For AlCdAsSe (R3m), the aim is a band gap of 1.020 eV, within 0.050 eV, by adjusting the share of Al replaced by Ga. Each run is calculated with HSE06 in VASP. No settings other than 0, 33.3, 66.7 and 100 % were accessible to the calculations.

The search starts at 0 %, which gives 1.968 eV. The value from the first run, made at an extreme setting, exceeds the target. With the search thus confined to one side, 33.3 % follows and gives 1.686 eV. The step moved toward the target without reaching it. Going further, to 100 %, gives 1.010 eV. This is close enough to the target, and three runs suffice.